The question is at which biaxial strain in the (0001) plane the density of MgZnO2 (P3m1) reaches 4.067 g/cm³, within 0.005 g/cm³. I answered it with PBE calculations in VASP 6.6.1. My runs are limited to 0, +1.2, +2.4 and +3.6 %, with nothing in between.

My first run was at 0 %, which gives 4.114 g/cm³.

So far the value is too high. We know that stretching a crystal usually lowers its density, so the next setting I tried was +1.2 %. It gave 4.070 g/cm³.

That meets the target within the tolerance, after two runs.